### Which biaxial strain in the (10-10) plane gives NbN (NiAs type) the wanted Fermi velocity

The target was a Fermi velocity of 5.12 ×10⁵ m/s for NbN (NiAs type), within 0.03 ×10⁵ m/s, reached by varying the biaxial strain in the (10-10) plane. The calculations used PBE in Elk 10.4.9. Structure relaxation had been done earlier with PBEsol. Runs were possible only at -3, -2, -1 and 0 %.

The search started at -1 %, which gave 4.94 ×10⁵ m/s. The value was below the target. With a single run the direction was unknown, so a second run followed at 0 %, giving 4.76 ×10⁵ m/s.

A straight line through the two latest runs gave about -2.0 % for the target, so the next run was at -2 %, the closest available. It gave 5.11 ×10⁵ m/s. The result fell inside the tolerance, so no further runs were made. The search took three runs.